The aim is to find the share of Hf replaced by Ta at which Hf8C5 (R-3m) has a lattice parameter c of 15.348 Å, within 0.050 Å. The runs use MACE-MPA-0 in MACE. The possible settings are 0, 12.5, 62.5, 87.5 and 100 %. Values between them were not calculated.

The search starts at 12.5 %. This gives 15.892 Å.

This lies above the target. To find the direction, a run at 0 % follows. It yields 16.029 Å.

A straight line through the last two runs reaches the target at about 62 %. The nearest available setting is 62.5 %. It gives 15.375 Å.

This is close enough to the target. The search took three runs in all.